Finding the pressure that gives TiSi2 (Fddd) a wanted lattice parameter a

We look for the pressure that brings the lattice parameter a of TiSi2 (Fddd) to 4.705 Å, allowing a deviation of 0.006 Å. The runs are PBEsol calculations carried out in the unnamed code. Here the available settings are 0, 3, 6 and 12 GPa, and results exist for no others.

Starting at 0 GPa, the result is 4.762 Å. We know that pressure usually shortens the lattice parameters. With the value so far too high, this tells us to continue with 3 GPa, and that run yields 4.731 Å. The linear estimate from the last two runs is about 5.5 GPa, so the next run is at the nearest available setting, 6 GPa. It gives 4.702 Å. That is close enough to the target, and the search is complete after three runs.

The table below lists every run described above, in the order in which it was carried out.

| pressure (GPa) | a (Å) |
|---|---|
| 0 | 4.762 |
| 3 | 4.731 |
| 6 | 4.702 |